From a set of 9 films with (11-20) faces, a crystal with an electron affinity of 4.7 eV, allowing a deviation of 0.1 eV, is to be found. Each candidate is calculated individually in VASP at the MS2 level. The crystal structures used here had been relaxed beforehand with PBEsol.

For each candidate, the band gap obtained in earlier calculations is shown below.

```
candidate	crystal structure	film	band gap (eV)
Al2SbAs(11-20)	P3m1	10.4 Å	1.28
AlBBiAs(11-20)	R3m	3.9 Å	1.43
InAlSb2(11-20)	R3m	9.0 Å	0.90
AlIn4AsP4(11-20)	R3m	6.2 Å	0.72
GePb4Te4Se(11-20)	R3m	8.8 Å	0.82
SiGe(11-20)	P3m1	7.9 Å, H-capped	1.59
LaYO3(11-20)	P3m1	7.6 Å	3.09
GaInSb2(11-20)	R3m	8.9 Å	0.73
Al2GaP2N(11-20)	P3m1	7.3 Å	1.75
```

Among films with (11-20) faces, earlier results show that the electron affinity is mostly smaller where the band gap is larger. The candidates are chosen with this in mind.

For Al2SbAs(11-20), the first candidate, the calculated electron affinity is 4.0 eV. This result is below the target, so a crystal with a smaller band gap is taken next: GaInSb2(11-20), whose band gap is 0.73 eV. It gives 4.0 eV. A smaller band gap is sought in the next candidate because the last result lies below the target. This leads to AlIn4AsP4(11-20), with 0.72 eV, which gives 4.7 eV. This is within the tolerance around the target of 4.7 eV, so this crystal is the one sought. The search is ended after three runs.